We look for the biaxial strain in the (001) plane that gives Sr2MgCd3Bi2Sb2 (Cm) an in-plane stress of 0.48 GPa, to within 0.10 GPa, using HSE06 in the unnamed code. The setup allows runs at -1.6, -0.8, +0.8 and +1.6 % and at no other settings.

We begin with −0.8 %, which yields −0.56 GPa.

We know that more stretching needs more tensile stress. With the value too low, the next setting is +1.6 %, and it returns 1.04 GPa.

We fit a straight line to the last two runs, which hits the target near +0.76 %. The run at +0.8 %, closest to that, gives 0.53 GPa.

The value is close enough to 0.48 GPa, so the search closes after three runs.